# Screening crystals that contain aluminium for their elastic constant C44

The task here is to find, among 16 crystals that contain aluminium, a crystal whose elastic constant C44 is 167.65 GPa within 5.00 GPa. Each candidate is calculated in turn with PET-MAD-S 1.6+D3(BJ) in UPET 0.3.1.

The following table gives the formation energy for each candidate. All values come from earlier calculations.

```
candidate     structure  formation energy (eV/atom)
Al4TeSe2S           R3m                     -0.7351
AlGa4Sb5            R3m                     -0.2167
AlGa4Sb5            I-4                     -0.2146
Sc2AlN3           P-3m1                     -2.0104
AlGa3TlAs5          R3m                     -0.3401
AlAs        zinc blende                     -0.5979
Al4SbAs3            R3m                     -0.4747
AlGa4P5             I-4                     -0.5580
Al2InBi3          I-4m2                      0.0135
Al2BAsP2           P3m1                     -0.2883
AlGa2P3           I-4m2                     -0.5852
Al2InAs3          I-4m2                     -0.5081
ScAl2InN4           R3m                     -1.2419
Al3Sb2As           P3m1                     -0.3113
Al4GaSb5            R3m                     -0.2216
V3Al3N8            R-3m                     -1.0393
```

To guide the choice, we rely on earlier results for crystals that contain aluminium: in these, a higher formation energy is mostly found together with a lower elastic constant C44. Our first calculation is for Al2BAsP2, and the result is 53.17 GPa. This is too low, so the next candidate should have a lower formation energy. We take ScAl2InN4, with a formation energy of -1.2419 eV/atom, and obtain 140.08 GPa. Since the value is too low, we choose Sc2AlN3, which has a lower formation energy of -2.0104 eV/atom. The calculation yields 164.71 GPa. This value lies within the tolerance of the target, so this crystal is the one we were looking for.